**Finding a crystal with a given density among crystals that contain germanium**

The search covers 13 crystals that contain germanium. The goal is a density within 0.100 g/cm³ of 4.526 g/cm³, computed with rVV10 in VASP for one candidate after another.

The mean atomic mass of each candidate is already known:

| candidate | mean atomic mass (u) |
|---|---|
| Ge3Sn5Te4 (Cm) | 110 |
| GeSiC2 (P-6m2) | 31 |
| PdGeS3 (C2/m) | 55 |
| MoSiGe (I4mm) | 66 |
| Si2GeSn (P3m1) | 62 |
| HfGeN2 (R3m) | 70 |
| GeSnSe2 (Pmn2_1) | 87 |
| Ge2SnN4 (R3m) | 46 |
| ScGe2SbSe5 (P3m1) | 79 |
| TaSi4Ge2C3 (P3m1) | 47 |
| GeBi2Te2Se2 (R3m) | 129 |
| ScGaGe2S5 (P3m1) | 47 |
| MgGe2SnO5 (P3m1) | 41 |

Earlier calculations on crystals that contain germanium show mean atomic masses and densities rising mostly together: a higher mean atomic mass tends to come with a higher density. The search relies on this. TaSi4Ge2C3 is calculated first and gives 5.351 g/cm³. This is too high, so the next candidate has a lower mean atomic mass: GeSiC2, at 31 u. It gives 3.310 g/cm³. A straight line through the last two results puts the target at a mean atomic mass of about 41 u. Of the remaining candidates, MgGe2SnO5 comes nearest (41 u) and gives 4.532 g/cm³. This is the crystal the search was looking for. It took three runs.